### Which of the films that contain oxygen comes closest to a target electron affinity

Among 12 films that contain oxygen, which one reaches an electron affinity of 5.3 eV, within 0.1 eV? Candidates are calculated one by one with PBEsol in Quantum ESPRESSO.

Based on earlier calculations, the candidates have the following band gap:

| candidate | crystal structure | film | band gap (eV) |
|---|---|---|---|
| ScIn2Cu3O6(010) | C2/m | 4.9 Å | 0.8 |
| BeO(001) | P4_2/mnm | 4.0 Å | 4.8 |
| Nb2SeCO2(100) | P2_1 | 16.3 Å | 0.6 |
| ZnSnO3(0001) | R-3 | 18.7 Å | 1.7 |
| Zn2GeO4(110) | I-42d | 7.6 Å | 2.2 |
| SrBi2O6(11-20) | P-31m | 8.4 Å | 0.7 |
| VCrO4(110) | Cmcm | 4.6 Å | 0.3 |
| Zn2GeSn2O8(100) | C2/m | 15.6 Å | 1.8 |
| AlGaO3(110) | C2/m | 8.7 Å | 2.7 |
| NaAgO(110) | half-Heusler | 3.9 Å | 0.8 |
| Al2O3(100) | C2/m | 5.8 Å | 4.2 |
| MgZnO2(11-20) | R-3m | 4.5 Å | 0.3 |

For films that contain oxygen, earlier results suggest that a larger band gap usually comes with a smaller electron affinity, so the choice follows that trend.

Starting with AlGaO3(110), the result is 4.1 eV. Since the result is below the target, I picked ZnSnO3(0001), with a smaller band gap of 1.7 eV, and got 5.2 eV. It falls within the tolerance, so the crystal has been found.